Screening crystals that contain osmium for a target density of states near the Fermi level

Which of 9 crystals that contain osmium has a density of states near the Fermi level of 0.44 states/eV per atom, within 0.02 states/eV per atom? The density of states near the Fermi level is calculated for one candidate at a time with rVV10 in the unnamed plane-wave code.

Each candidate is listed below together with its known mean atomic mass.

| candidate | structure | mean atomic mass (u) |
|---|---|---|
| Ca2AgOsO6 | Fm-3m | 47 |
| KCa2OsO6 | Fm-3m | 41 |
| OsBrN | P-6m2 | 95 |
| IrOsSe4 | P2/m | 116 |
| NaCa2OsO6 | Fm-3m | 39 |
| Ca2LiOsO6 | Fm-3m | 37 |
| IrOsTe4 | P2/m | 149 |
| Ca2CuOsO6 | Fm-3m | 43 |
| IrOsS4 | P2/m | 85 |

For crystals that contain osmium, previous results indicate that the density of states near the Fermi level is mostly higher where the mean atomic mass is higher. The choice of candidates is guided accordingly.

1. The first result, for OsBrN, is 0.86 states/eV per atom.
2. The value lies above the target. Moving to a lower mean atomic mass, the next choice is Ca2LiOsO6 (mean atomic mass: 37 u), with the result 0.43 states/eV per atom.

With this result inside the tolerance, the crystal is identified and the search stops.